To find the thickness of a film with (110) faces at which the ionisation energy of AlSb (zinc blende) comes to 4.832 eV, give or take 0.005 eV, I did a series of PBEsol+D3(BJ) runs in PySCF 2.15.1. I used structures that had already been relaxed with PBE. I have 4.4, 8.8, 13.2 and 17.6 Å to choose from when setting up runs, and nothing in between.

The first run, at 4.4 Å, gives 5.205 eV. The next run uses 13.2 Å and gives 4.841 eV. I chose it because the first run, made at the extreme setting, gave a result that was too high, so only settings on one side were left. That step went the right way but not far enough, so I went further, to 17.6 Å. It gives 4.829 eV. This lies within the tolerance, which ends the search after three runs.